The share of Sn replaced by Ge that gives Sn5Se3S7 (single layer) a chosen lattice parameter a

For Sn5Se3S7 (single layer), the lattice parameter a depends on share of Sn replaced by Ge. The aim is a value of 3.549 Å, within 0.010 Å. The calculations are done with PET-OMat-S in UPET. The settings at which a calculation may be performed are restricted to 0, 40, 60, 80 and 100 %.

The first result is 3.603 Å. It comes from the run at 60 %. The value is too high. With one run, the direction is open. A second run at 40 % yields 3.654 Å. The last two runs give a straight line. That line hits the target at roughly 81 %. So the next run is at 80 %. It yields 3.553 Å. The target is met within the tolerance. That ends the search after three runs.

Below is a summary of all runs. They follow the order in which they were carried out.

| share replaced (%) | a (Å) |
|---|---|
| 60 | 3.603 |
| 40 | 3.654 |
| 80 | 3.553 |